The question is this. At which strain along [0001] under uniaxial stress does the band gap of Zn3Cd2Se2S3 (R3m) reach 0.914 eV, within 0.007 eV? We answer it with calculations using PBEsol in CP2K. Runs can only be made at 0, +0.8, +1.6 and +2.4 %.

The first run, at 0 %, gives 1.046 eV. The first setting tried was the outermost one available. The value it produced was too high. Only one direction is left open. The next run uses +1.6 % and returns 0.963 eV. Drawing a straight line through the last two results, we expect the target near +2.54 %. We run at +2.4 %, the closest setting available, and obtain 0.916 eV. The result lies within the tolerance, so no further runs are needed.